### Finding the pressure that gives TiAlCu2 (Heusler) a target lattice parameter a

We search for the pressure that brings the lattice parameter a of TiAlCu2 (Heusler) to 5.73 Å ± 0.01 Å. All runs use LDA in GPAW 26.7.0. Runs are possible only at 0, 4, 8 and 16 GPa.

A first calculation at 0 GPa yields 5.89 Å. So far the value is too high. We know that pressure usually shortens the lattice parameters. The search therefore moves to 4 GPa and obtains 5.85 Å. From a straight line through the last two points, the target lies at about 16.0 GPa. The run at 16 GPa gives 5.73 Å. The result meets the target of 5.73 Å within the tolerance. The search ends after three runs.